The task is to find the thickness of a film with (110) faces at which ZnSe (zinc blende) has an electron affinity of 3.48 eV. A deviation of 0.03 eV is allowed. Each run is a calculation with HSE06, done in VASP 6.6.1. The crystal structures were relaxed beforehand with PBE. The allowed settings are 4.1, 8.1, 12.2 and 16.2 Å. We cannot run a calculation at any other setting.

First, a run at 16.2 Å. This gives 3.72 eV. Step 2. The value from the first run is too high. That run used an end setting, so all remaining settings lie on one side of it. We take 8.1 Å next. The result is 3.48 eV. This meets the target of 3.48 eV within the tolerance. The search took two runs.